This report tracks a search: we vary the biaxial strain in the (111) plane for Ba4Bi3 (I-43d) until its density reaches 6.885 g/cm³ within 0.010 g/cm³, calculating with PBEsol in VASP 6.6.1. We restrict the search to -1.5, -0.75, 0, +0.75 and +1.5 %, since the setup allows runs at these settings only.

We start at +1.5 % and get 6.680 g/cm³.

The result so far is too low. Since stretching a crystal usually lowers its density, the search moves to +0.75 %, which gives 6.730 g/cm³.

The last two runs define a straight line that meets the target at roughly -1.57 %. We take -1.5 %, the nearest available setting, and obtain 6.885 g/cm³.

That meets the tolerance, and the search for 6.885 g/cm³ ends here.